The aim of this search is to find which of 8 point defects in crystals that contain molybdenum has a substitution energy of 1.7 eV, within 0.1 eV. The substitution energy is calculated with PBEsol in the unnamed plane-wave code for one candidate at a time. The change in volume per atom of each candidate, known from earlier calculations, is listed in the table below.

```
candidate  crystal structure                      defect  change in volume (%)
WMo                     C2/m  Mn-doped, cell of 24 atoms                -1.015
Mo3Ge                  Pm-3n   V-doped, cell of 32 atoms                -0.525
W4Mo                    R-3m  Ti-doped, cell of 35 atoms                -0.063
Ga2Mo2C             P6_3/mmc  Ge-doped, cell of 40 atoms                 0.148
AgMo                  P2_1/m  Ti-doped, cell of 32 atoms                -0.082
Ir3Mo               P6_3/mmc  Ag-doped, cell of 24 atoms                 0.657
TaMoN2                   P-6  Sn-doped, cell of 36 atoms                 2.044
CrMoCN                 P-6m2   O-doped, cell of 32 atoms                -0.030
```

Earlier results suggest a useful rule for point defects in crystals that contain molybdenum: where the change in volume per atom is larger, the substitution energy is mostly higher as well. The search followed this rule in choosing candidates.

Starting with O-doped CrMoCN, the calculated substitution energy is -2.1 eV.

As this is below the target, the next candidate is Ag-doped Ir3Mo, whose change in volume per atom of 0.657 % is larger. Its calculation yields 2.1 eV.

By a linear estimate from the last two runs, the target lies at a change in volume per atom of about 0.592 %. The calculation for the nearest remaining candidate, Ge-doped Ga2Mo2C with 0.148 %, gives 0.0 eV.

After three runs, the search stops here. The change in volume per atom of the wanted crystal should lie between 0.148 % and 0.657 %, as follows from the results gathered so far and from the rule used to guide the search. No untried candidate has a change in volume per atom in this range, and the nearest value found was 2.1 eV for Ag-doped Ir3Mo.